**A search over crystals of space group Fm-3m for a chosen shear modulus**

The task is to find, among 8 crystals of space group Fm-3m, a crystal whose shear modulus is 63.4 GPa to within 4.0 GPa. Each candidate is calculated in turn with PBEsol, using VASP. The table below lists the mean nearest-neighbour distance of every candidate, taken from earlier calculations.

```
candidate  mean nearest-neighbour distance (Å)
La2MnGa6                                2.6451
SrGe2PbO6                               2.0714
Rb2SnCl6                                2.6950
Cs2AlAgF6                               2.1493
Ba2NbAlO6                               2.1360
Sr2NbAlO6                               2.0827
Ca2NbAlO6                               2.0470
Sr2YFeO6                                2.0704
```

Earlier results for crystals of space group Fm-3m show that those with a larger mean nearest-neighbour distance mostly have a lower shear modulus, and we use this to guide the choice of candidates. As a first candidate we take La2MnGa6, which gives 48.0 GPa. The result lies below the target. Following the rule of thumb, we pick a crystal whose mean nearest-neighbour distance is smaller, namely Cs2AlAgF6 (2.1493 Å), and obtain 12.4 GPa. Against our expectation, the result for Cs2AlAgF6 moved away from the target, a reminder that the mean nearest-neighbour distance is only a rough guide. The search continues. Since we are below the target, the next candidate should have a smaller mean nearest-neighbour distance. We choose Sr2YFeO6, whose mean nearest-neighbour distance is 2.0704 Å, and get 61.2 GPa. This matches the target of 63.4 GPa, so the search stops after three runs.